Which of 12 crystals of three elements reaches a minimum direct gap of 2.60 eV, within 0.10 eV, is settled by calculation. With PBE in the unnamed code, the candidates are treated one at a time.

Previous calculations provide the volume per atom for all candidates. They are shown in the table that follows.

```
candidate                   volume per atom (Å³)
KZnF3 (cubic perovskite)                    14.1
SnTeO3 (R3c)                                17.5
BaTiO3 (Amm2)                               13.4
KNbO3 (cubic perovskite)                    13.1
BaZrO3 (cubic perovskite)                   15.1
TlBiS2 (R-3m)                               27.9
NaZnCl3 (cubic perovskite)                  23.7
LiNbSe2 (P6_3/mmc)                          18.4
Ge2Sb2Te5 (P-3m1)                           31.3
ZnSiP2 (chalcopyrite)                       19.3
LuCuSe2 (R-3m)                              21.2
BiVO4 (I4_1/a)                              13.1
```

For crystals of three elements, previous results indicate that the volume per atom and the minimum direct gap tend to move in opposite directions, those with a larger volume per atom mostly having a smaller minimum direct gap. We use this to pick candidates. Starting with LuCuSe2, we find a minimum direct gap of 1.58 eV. To bring the value up, we move to a smaller volume per atom and take SnTeO3, at 17.5 Å³. The calculation gives 2.63 eV. Its result lies within the tolerance of the target, so this is the crystal sought, found after two runs.